## Identifying one of the crystals that contain hafnium with a specified c-axis Drude plasma energy

Among 16 crystals that contain hafnium, a crystal with a c-axis Drude plasma energy of 3.18 eV is sought, within a tolerance of 0.10 eV. Each candidate is calculated in turn, with r2SCAN in the unnamed plane-wave code. Earlier calculations provide the volume per atom for every candidate, as given in the following table.

| candidate | structure | volume per atom (Å³) |
|---|---|---|
| HfTaV2Ge2 | P4mm | 15.7 |
| HfTiC2 | R-3m | 11.3 |
| HfTiCN | R3m | 11.0 |
| HfAu2 | I4/mmm | 18.3 |
| ZrHfCN | R3m | 12.3 |
| HfTaC2 | P-3m1 | 12.4 |
| Hf2TiCN2 | P3m1 | 11.2 |
| HfVMoC2 | R3m | 12.0 |
| ZrHf2CN2 | P-3m1 | 12.1 |
| HfMo2C3 | P-3m1 | 11.0 |
| HfTi2CN2 | I4/mmm | 10.6 |
| Zr2HfCN2 | P-3m1 | 12.3 |
| HfTiN2 | P-6m2 | 10.6 |
| Hf2TiCN2 | P-3m1 | 11.2 |
| HfMoN | P3m1 | 13.7 |
| HfTiC | R3m | 14.7 |

Previous results for crystals that contain hafnium point to an opposing tendency, namely that a larger volume per atom mostly accompanies a lower c-axis Drude plasma energy. This informs the choice.

1. The search began with ZrHf2CN2. Its c-axis Drude plasma energy came out as 7.12 eV.
2. As the value is too high, the search moved to a larger volume per atom, choosing HfAu2 (18.3 Å³). The calculation gave 2.84 eV.
3. The result falls short of the target. The next candidate is therefore HfTaV2Ge2, whose volume per atom is smaller at 15.7 Å³. Its result was 2.37 eV.
4. Against expectation, HfTaV2Ge2 gave a result further from the target. The volume per atom does not account for everything, and the search goes on. As the value is too low, the search moved to a smaller volume per atom, choosing HfMoN (13.7 Å³). The calculation gave 4.83 eV.
5. Drawing a straight line through the previous two results pointed to a volume per atom of about 15.0 Å³. Among those left, HfTiC (14.7 Å³) was closest. Its result was 3.14 eV.

The result matches the target of 3.18 eV, so this is the crystal that was looked for. The search took five runs.